Finding the biaxial strain in the (001) plane that gives La2Al2InSb (Imm2) the density we want

At which biaxial strain in the (001) plane does La2Al2InSb (Imm2) reach a density of 5.81 g/cm³, within 0.01 g/cm³? I worked this out with PET-OMat-S calculations in UPET 0.3.1. The setup allows runs at -3, -2, -1 and 0 %, but not at any other setting.

Starting at 0 %, the calculation gave 5.79 g/cm³.

With the current value too low, and given that stretching a crystal usually lowers its density, the sensible next step was -2 %. It produced 5.90 g/cm³.

The results at -2 % and 0 % bracket the target, so -1 % came next. That gave 5.84 g/cm³.

Neither of the adjacent settings -1 % and 0 % gets within the tolerance, although 5.81 g/cm³ lies between what they give. The best of them is 0 %, with 5.79 g/cm³. By linear interpolation the target would be reached at about -0.4 %, which is not one of the available settings.

For reference, here are all of these runs in a table, in the order they were done.

\begin{tabular}{lr}
\hline
strain (\%) & density (g/cm³) \\
\hline
0 & 5.79 \\
-2 & 5.90 \\
-1 & 5.84 \\
\hline
\end{tabular}